The pressure at which the lattice parameter c of V3Mn3Sn2 (Pm) reaches 5.3697 Å, within 0.0050 Å, is sought by calculations with PBEsol in the unnamed code. No settings other than 0, 2.5, 5 and 7.5 GPa can be used for runs.

A first run is made at 0 GPa and gives 5.4108 Å.

The value obtained so far is too high. Since pressure usually shortens the lattice parameters, 2.5 GPa was run next, and 5.3719 Å was obtained.

This lies within the tolerance of the target, and the search is stopped here.